We want the share of Al replaced by In at which Al2O3 (R-3c) has a Debye temperature of 870.9 K, give or take 50.0 K. To find it we run MACE-MPA-0 calculations with MACE 0.3.16. Now, runs can be done at 0, 25, 50, 75 and 100 %, but not at any other setting.

Beginning at 75 %, the result is 495.8 K. Too low, but one run alone doesn't show the direction, so we try 50 % next and get 590.3 K. That moved the right way but not far enough, so we go further, to 0 %, and get 976.9 K. The linear estimate from the last two runs is about 14 %. We take 25 %, as close as we can get, which gives 725.9 K. So 0 % and 25 % sit next to each other in the list of settings, and the target, 870.9 K, falls between their results, yet neither is close enough. The best we can do is 0 %, which gives 976.9 K. Drawing a straight line between the two results, the target would be reached at about 11 %.